We seek the uniaxial strain along z at which GaCuSe2 (chalcopyrite) has a band gap of 0.15 eV, to within 0.01 eV. The band gap is calculated with PBEsol using the unnamed code. Consider only -3, -2.25, -1.5, -0.75 and 0 %, since runs at any other setting are not possible here.

The first run, at −3 %, gives 0.22 eV. The first value is too high, and it was obtained at an end of the range. Only one direction is left. Setting −2.25 % gives 0.20 eV.

We proceed further, to −1.5 %, because the previous step fell short. It gives 0.17 eV. From the last two runs, a linear estimate gives −1.00 %. The run at the nearest setting, −0.75 %, yields 0.15 eV. This meets the target of 0.15 eV within the tolerance. The search ends after four runs.